We are looking for a crystal among 14 crystals of three elements whose mean nearest-neighbour distance is 2.13 Å to within 0.03 Å. The mean nearest-neighbour distance is calculated for one candidate after another, using CHGNet 0.3.0 in the chgnet package.

To guide the search, we can use the mean atomic mass of each candidate, which is already known and given in the table.

| candidate | structure | mean atomic mass (u) |
|---|---|---|
| GaAlSb2 | R3m | 85 |
| Al3InP4 | P-43m | 40 |
| LiGa2Pd | Heusler | 63 |
| ZrTi3N4 | Cmmm | 36 |
| TaW2O8 | Cmmm | 62 |
| TaW2N3 | P-6m2 | 98 |
| NbInO4 | P2/c | 45 |
| B2AsP | P-4m2 | 32 |
| Ga2AsN | R3m | 57 |
| YPt2Si2 | P4/nmm | 107 |
| ScTaO4 | Cmc2_1 | 48 |
| Ga3As2P | I-4m2 | 65 |
| MnCd2O4 | I4/mmm | 49 |
| Ga3InN4 | Cm | 48 |

Our choice was guided by earlier results for crystals of three elements, which show that those with a higher mean atomic mass mostly also have a larger mean nearest-neighbour distance.

We start with GaAlSb2. Its mean nearest-neighbour distance is 2.68 Å. We need to bring the value down, so the next crystal should have a lower mean atomic mass. We pick Al3InP4 (40 u) and get 2.41 Å. That lies above the target, so we move to B2AsP, which has a lower mean atomic mass of 32 u. The calculation gives 1.99 Å. A linear estimate from the last two results points to a mean atomic mass of roughly 35 u. Among the crystals not yet calculated, ZrTi3N4 is nearest at 36 u, and we obtain 2.15 Å. With this result the crystal meets the requirement, and the search stops.